**The volume per atom of Zr2HfCo6Si6 (C2/m) as a function of biaxial strain in the (001) plane**

At what biaxial strain in the (001) plane does the volume per atom of Zr2HfCo6Si6 (C2/m) reach 13.48 Å³ within 0.03 Å³? Runs with r2SCAN in VASP settle this. Calculations are available only at -1.6, -0.8, 0, +0.8 and +1.6 %, so the answer must be chosen from these settings.

The first run, at -0.8 %, gives 13.05 Å³. The value so far is too low. Since stretching a crystal usually gives it more volume, the next run uses 0 %, which gives 13.20 Å³. A linear estimate places the target at about +1.49 %. At +1.6 %, the nearest available setting, the result is 13.49 Å³. This meets the target of 13.48 Å³ within the tolerance, and no further runs are needed.